Among 14 films with (11-20) faces, I look for an ionisation energy of 5.1 eV within 0.1 eV. Each candidate is calculated in turn with PBEsol in CP2K 2026.2.

I start from the band gap values of the candidates, known from earlier calculations and collected in the following table.

```
candidate         crystal structure                    film  band gap (eV)
GaCuSeS(11-20)                 P3m1                   7.7 Å            0.7
In2SbAs(11-20)                 P3m1                   4.4 Å            1.5
In2B2SbP3(11-20)                  –  7 Å, Sb at the surface            0.5
CaAl2Si2(11-20)               P-3m1                   8.3 Å            0.4
SrZn2Sb2(11-20)               P-3m1                   4.5 Å            1.2
AlWN2(11-20)                   P3m1                   5.9 Å            0.3
AlAs(11-20)                wurtzite                  10.1 Å            1.5
Zn4Te2SeS(11-20)               P3m1                   6.1 Å            2.1
MgZnTe2(11-20)                  R3m                   6.6 Å            1.7
La2MgHfO6(11-20)                  –  11 Å, O at the surface            3.9
LiNbO3(11-20)                   R3c                  10.3 Å            3.1
ZnS(11-20)                      R3m                   7.6 Å            2.6
In2B2AsP3(11-20)                  –  7 Å, As at the surface            0.5
GaAlN2(11-20)                  P3m1                   6.3 Å            2.3
```

For films with (11-20) faces, earlier results indicate that the ionisation energy is mostly higher where the band gap is larger. This guides my choice.

AlWN2(11-20) is calculated first and gives 3.9 eV. With the result below the target, I move to MgZnTe2(11-20), whose band gap of 1.7 eV is larger. The calculation gives 5.4 eV. Too high. A crystal with a smaller band gap comes next, namely SrZn2Sb2(11-20) at 1.2 eV, which gives 4.3 eV. The result falls short of the target. I therefore choose In2SbAs(11-20), whose band gap is larger at 1.5 eV, and obtain 5.1 eV. This crystal is the one sought, as its value is close enough to 5.1 eV to meet the tolerance.